Which biaxial strain in the (010) plane gives Zn3CdTe2S2 (Cmm2) a density of 5.140 g/cm³, within 0.010 g/cm³? To find out, we ran PBEsol calculations in VASP 6.6.1 at several settings. The available settings for this search are -2, -1, 0, +1 and +2 %, so the answer has to be taken from these alone.

Starting at −1 %, we obtain 5.330 g/cm³. With the value too high, the choice of the next setting follows from the fact that stretching a crystal usually lowers its density. Accordingly, 0 % is tried next, and it yields 5.267 g/cm³. From a straight line through the latest two values, the target falls at roughly +2.0 %. Running the nearest setting, +2 %, gives 5.139 g/cm³. This is within the tolerance, so +2 % is the answer, with a value of 5.139 g/cm³.